The target is a mean nearest-neighbour distance of 2.3186 Å (within 0.0020 Å) for Ti2AlC (P6_3/mmc). Calculations with PBE in VASP locate the required biaxial strain in the (0001) plane. We considered exclusively the values -1.5, 0, +1.5 and +3 %.

Starting from 0 %, the result is 2.3059 Å. Because stretching a crystal usually moves its atoms apart, a result that is too low points to +1.5 % as the next setting. This run gives 2.3199 Å.

After two runs, +1.5 % is found to give 2.3199 Å, which meets the target of 2.3186 Å. An interpolation between the runs places the exact value of 2.3186 Å near +1.36 %.